We want to find the strain along [0001] under uniaxial stress at which the band gap of MnGeO3 (R-3) reaches 1.043 eV, within 0.008 eV. We answer this with calculations using PBE in CP2K 2026.2. The crystal structures were relaxed with PBEsol before these calculations. The runs are limited to -2, -1, 0, +1 and +2 %.

We begin with a run at 0 %. It gives 1.130 eV. The value is too high. With only one run, we do not know which direction helps. We try -2 % next and get 1.046 eV. This result is within the tolerance. The search took two runs in total.